Formation energy as a selection criterion for crystals that contain niobium

The aim is to identify which of 10 crystals that contain niobium has a formation energy of -1.0838 eV/atom, within 0.0800 eV/atom. The formation energy is calculated for one candidate at a time, using PBE in Quantum ESPRESSO.

The following table gives the mean nearest-neighbour distance of each candidate, taken from previous calculations.

| candidate | mean nearest-neighbour distance (Å) |
|---|---|
| TiNb5N6 (Cmmm) | 2.1703 |
| Cs2TaNbO6 (P4/mmm) | 2.2397 |
| NbP (I4_1md) | 2.5413 |
| NbW2C3 (P-6m2) | 2.2096 |
| NbWMo (P-3m1) | 2.7744 |
| Nb3Sb (Pm-3n) | 2.7243 |
| NbN (P6_3/mmc) | 2.2162 |
| NbWMoSi6 (I4mm) | 2.6344 |
| TiNbAl4CuRu (P-4m2) | 2.7287 |
| Ba2NbAlO6 (P4/mmm) | 2.1511 |

Among crystals that contain niobium, a larger mean nearest-neighbour distance has mostly been found together with a higher formation energy in earlier results, and the search is directed accordingly.

Starting with NbW2C3, the result obtained is -0.2019 eV/atom. This is too high, so a crystal with a smaller mean nearest-neighbour distance is chosen next: Ba2NbAlO6, with a mean nearest-neighbour distance of 2.1511 Å. It gives -2.8704 eV/atom. A straight line through the last two results places the target at a mean nearest-neighbour distance of about 2.1903 Å. Of the remaining candidates, TiNb5N6 comes closest, at 2.1703 Å, and gives -1.1212 eV/atom. The value agrees with the target of -1.0838 eV/atom within the tolerance, so this crystal is the one being looked for.